## Searching crystals that contain germanium for a chosen minimum direct gap

Using PBEsol in VASP, we calculate the minimum direct gap of 13 crystals that contain germanium one at a time until one reaches 1.666 eV, within 0.100 eV. Each candidate's mean atomic mass, known beforehand, appears in the table below.

| candidate | mean atomic mass (u) |
|---|---|
| Y2MgGeO6 (P4/mmm) | 37.07 |
| SiGe9 (Imm2) | 68.18 |
| HfSiGeN4 (Cm) | 47.89 |
| Hf2SiGeO8 (Cmmm) | 48.81 |
| CaCu2GeSe4 (I-42m) | 69.46 |
| WGeO4 (R-3m) | 53.41 |
| GeSnO2 (P4mm) | 55.83 |
| HfGeO4 (C2/m) | 52.52 |
| HfSi2Ge4SnO16 (C2/m) | 37.49 |
| Si7Ge9 (Cm) | 53.14 |
| ZrGe3O8 (P2/m) | 36.43 |
| Ti2SiGeN4O2 (P1) | 28.45 |
| SiGeS2O2 (C2) | 32.81 |

Within crystals that contain germanium, earlier results link a higher mean atomic mass to a smaller minimum direct gap in most cases, which offers a guide for the search. The first candidate is CaCu2GeSe4, and its minimum direct gap comes out as 0.668 eV. That falls short of the target, which points to a lower mean atomic mass. The next candidate is GeSnO2 (55.83 u), and it yields 1.704 eV. Since this result falls within the tolerance, this is the crystal that was sought, found after two runs.